### Screening crystals of space group P-3m1 for a target density

We search 12 crystals of space group P-3m1 for one with a density of 5.4 g/cm³ (to within 0.4 g/cm³), calculating candidates one by one with PBE in VASP 6.6.1. Each candidate's mean atomic mass is already available, as shown below.

| candidate | mean atomic mass (u) |
|---|---|
| Ni2Pt | 104.16 |
| Cs3Bi2Br9 | 109.70 |
| Mg8H | 21.72 |
| Nb3MoTe2 | 104.98 |
| MgCd2TeSe2 | 89.11 |
| Y2Si3O | 46.34 |
| RhIr2 | 162.45 |
| Sr2I | 100.71 |
| CdSe4 | 85.66 |
| Ti2B3 | 25.63 |
| Cd2As3 | 89.92 |
| Zr2CrN2 | 52.49 |

Since earlier results for crystals of space group P-3m1 mostly pair a higher mean atomic mass with a higher density, we choose candidates accordingly.

Our first calculation, for Y2Si3O, yields 4.5 g/cm³. The result is below the target. Next is Zr2CrN2, with a higher mean atomic mass of 52.49 u, giving 5.5 g/cm³. The calculation for Zr2CrN2 gives 5.5 g/cm³ and meets the target, so the search ends after two runs.